At what strain along [0001] under uniaxial stress does the volume per atom of TaCrWC (P-3m1) come to 13.323 Å³, within 0.020 Å³? To find out, we ran optB88-vdW calculations in CP2K 2026.2 at several settings. The settings open to us are -2.4, -1.2, 0, +1.2 and +2.4 %, and no runs are possible in between.

The first run, at −2.4 %, gives 12.998 Å³. Our current value is too low. Physics points the way here: stretching a crystal usually gives it more volume. Following that, we moved to −1.2 % and obtained 13.072 Å³. A linear estimate based on the last two runs suggests about +2.9 %, so the next run is at +2.4 %, which comes out at 13.318 Å³. This lies within the tolerance of the target, so the search ends here, after three runs.